Calculations with PBE in the unnamed code are used to determine the biaxial strain in the plane normal to [001] at which ZrO2 (P2_1/c) has a volume per atom of 11.90 Å³, within 0.02 Å³. Calculations are available only at -2.43, -0.86, 0 and +0.44 %, so the question can be answered only for these settings.

At 0 %, the initial calculation yields 12.02 Å³. As the result is too high and stretching a crystal usually gives it more volume, the search moves to -0.86 %. That run gives 11.91 Å³. This lies within the tolerance, and the search ends.